The aim is to find, among 11 crystals of space group R3m that contain sulfur, a crystal whose band gap comes to 2.4 eV within 0.1 eV. The band gap of one candidate at a time is calculated with HSE03 in VASP 6.6.1. The crystal structures used here had already been relaxed with r2SCAN before these calculations were run.

For every candidate, the mean atomic mass is known in advance and is listed in the following table.

\begin{tabular}{lr}
\hline
candidate & mean atomic mass (u) \\
\hline
ZnHgTeS & 106.4 \\
Zn4CdSe2S3 & 62.8 \\
Mg4CdSe2S3 & 46.4 \\
SnPb4TeS4 & 120.3 \\
Mg2SeS & 39.9 \\
CrAgS2 & 56.0 \\
ZnPbTeS & 108.1 \\
Be4CdSe2S3 & 40.3 \\
Zn2SeS & 60.4 \\
Cd2SeS & 84.0 \\
CdHgSeS & 106.0 \\
\hline
\end{tabular}

Earlier results for crystals of space group R3m that contain sulfur show that those with a higher mean atomic mass mostly have a smaller band gap, and this guided the choice of candidates. A first calculation, for Mg4CdSe2S3, returns 3.0 eV. That result is too high, so the next candidate is a crystal with a higher mean atomic mass: Zn4CdSe2S3, whose mean atomic mass is 62.8 u. It gives 2.2 eV. According to a linear estimate based on the last two results, a mean atomic mass of about 58.7 u should meet the target. Of the remaining candidates, Zn2SeS lies closest at 60.4 u, and the calculation returns 2.4 eV. This crystal is therefore the one the search was looking for, found after three runs.